The goal is a band gap of 2.642 eV for Al2GaInN4 (Pm), with a tolerance of 0.040 eV, and the setting we vary is the biaxial strain in the (010) plane. Each run is an HSE06@PBE calculation in GPAW 26.7.0. Before these calculations, the crystal structures had already been relaxed with PBEsol. The set of possible runs is limited to -2.4, -1.2, 0, +1.2 and +2.4 %.

Starting at -2.4 %, the result is 3.169 eV. So the opening run was at the edge of the range, and it gave too high a value. There is no room to go further out, which means every remaining candidate is on one side. We take 0 % next and get 2.865 eV.

A straight line through the last two results hits the target at roughly +1.8 %. The nearest setting to that is +1.2 %, which gives 2.669 eV. At +1.2 %, with 2.669 eV, we're within the tolerance, and we can stop after three runs.